For WMoSe2S2 (Cm), I searched for the number of layers that brings the electron affinity to 4.087 eV ± 0.006 eV. All runs used r2SCAN+D3(BJ) in VASP. Only the settings 1, 2, 3 and 5 layers are open to me for calculations.

I started at 5 layers and obtained 4.154 eV. Because the first result was too high at the extreme setting, only one side of the range is left to search. I took 2 layers next and obtained 4.083 eV. The result lies within the tolerance of the target, so no further runs are needed.